For GaN (wurtzite), the shear strain between [1-100] and [0001] giving a minimum direct gap of 1.86 eV within 0.01 eV is located with PBEsol calculations in VASP 6.6.1. The accessible settings are limited to 0, +1.8, +3.6 and +5.4 %.

The calculation at 0 % comes first and gives 1.90 eV. The first run used an extreme setting and gave a value above the target, so only settings on one side remain. The next is +1.8 %, which gives 1.86 eV. This lies within tolerance, so the search stops after two runs.